Candidates from crystals of space group Pm-3m with a target Debye temperature

Which of 16 crystals of space group Pm-3m has a Debye temperature of 179.74 K, within 30.00 K? The Debye temperature is calculated for one candidate at a time with PBEsol in the unnamed plane-wave code. Candidates and their mean nearest-neighbour distance, from prior calculations:

| candidate | mean nearest-neighbour distance (Å) |
|---|---|
| Zr3HfN4 | 2.270 |
| Y3AlO | 2.531 |
| In4SeS3 | 2.826 |
| V3CdN | 2.146 |
| Ti3CdC | 2.269 |
| Sc3AlO | 2.348 |
| Ca3ZnO | 2.580 |
| VO | 1.936 |
| Ni4N | 1.989 |
| CaB6 | 1.860 |
| Ca3VS4 | 2.734 |
| ThY3N4 | 2.469 |
| Y3InO | 2.555 |
| CsRb3F4 | 2.856 |
| ZrTi3N4 | 2.157 |
| Sc3AgN | 2.372 |

In earlier results for crystals of space group Pm-3m, the Debye temperature is mostly lower when the mean nearest-neighbour distance is larger. This is used to choose the next candidate. The first candidate is Ti3CdC, with a calculated Debye temperature of 571.07 K. The result exceeds the target. Next is a crystal with a larger mean nearest-neighbour distance, In4SeS3 (2.826 Å), which gives 191.02 K. This is the crystal sought, and the search ends.